### Screening crystals that contain gallium by Fermi velocity

Candidates: 13 crystals that contain gallium. Target Fermi velocity: 9.223 ×10⁵ m/s, within 0.300 ×10⁵ m/s. Method: PW91 in VASP, one candidate at a time. Earlier calculations give the volume per atom of each candidate:

| candidate | volume per atom (Å³) |
|---|---|
| GaInAs2 (P4/mmm) | 22.6 |
| Ga2Pt (antifluorite) | 18.2 |
| LiGa2Pt (Heusler) | 14.8 |
| GaInSb2 (P4/mmm) | 26.2 |
| Ga3W (I4/mmm) | 15.6 |
| GaInBi2 (P4/mmm) | 28.1 |
| GaNi (CsCl type) | 12.4 |
| LiGa2Ru (Heusler) | 14.0 |
| LiGa2Rh (Heusler) | 14.1 |
| GaAs (NiAs type) | 19.9 |
| GaAs (rock salt) | 19.7 |
| GaCo (CsCl type) | 12.0 |
| GaFe3 (Fm-3m) | 11.9 |

Earlier results for crystals that contain gallium show a trend. Those with a larger volume per atom mostly have a higher Fermi velocity. This guides the choice. The search starts with GaFe3. The result is 2.466 ×10⁵ m/s. The result falls short of the target. So the search moves to a larger volume per atom, picking GaInSb2 (26.2 Å³). The result is 9.195 ×10⁵ m/s. This crystal meets the target of 9.223 ×10⁵ m/s. The search stops.